We are looking among 13 crystals that contain tantalum for one with a shear modulus of 179 GPa, give or take 5 GPa. Candidates are calculated one by one with PET-OMAD-S in UPET 0.3.1. We already have the formation energy of every candidate from earlier calculations. The table sums it up.

```
candidate              formation energy (eV/atom)
TaRuN (P4/nmm)                            −0.7317
Hf3TaC4 (Pm-3m)                           −0.9668
Ta3Nb3Al2 (R32)                           −0.1525
Ta2MoB6 (R-3m)                            −0.5885
Ti2TaNbSi4 (Pmmm)                         −0.5004
Ti6Ta5NbAl12 (I4/mmm)                     −0.3202
TaMo (CsCl type)                          −0.1710
TaNb2V2N5 (R3m)                           −1.1634
TaWMoN3 (P3m1)                            −0.7337
Ta2Be (I4/mcm)                            −0.1530
TaNbSb2 (Imm2)                            −0.1293
TaNbN (Cm)                                −1.0827
TaNb4VN6 (Amm2)                           −1.3050
```

Within crystals that contain tantalum, the shear modulus is mostly lower when the formation energy is higher, based on earlier results. We lean on that here. Starting with TaRuN, we get a shear modulus of 154 GPa. Too low. Next is Hf3TaC4, whose formation energy is lower at −0.9668 eV/atom, and it gives 172 GPa. A straight line through the last two results puts the target at a formation energy of about −1.0582 eV/atom. Of the crystals left, TaNbN comes nearest, at −1.0827 eV/atom, and it gives 115 GPa. TaNbN moved us further from the target, contrary to the rule of thumb. So formation energy alone does not decide it, and we continue. Since the value is too low, we try TaNb4VN6, which has a lower formation energy of −1.3050 eV/atom. Result: 174 GPa. So this is the one, and the search ends here.